### The biaxial strain in the (11-20) plane at which Ge2PbC (R3m) reaches a target volume per atom

The question is which biaxial strain in the (11-20) plane gives Ge2PbC (R3m) a volume per atom of 21.145 Å³, within 0.050 Å³. It is answered by calculations with PET-MAD-S 1.6, carried out in UPET. Calculations are available only at the following settings: -1.6, -0.8, 0, +0.8 and +1.6 %.

At 0 %, the first run yields 20.957 Å³.

As the result to date is too low, and because stretching a crystal usually gives it more volume, the search moves to +0.8 %. This gives 21.177 Å³. This is within the tolerance, and the search ends after two runs.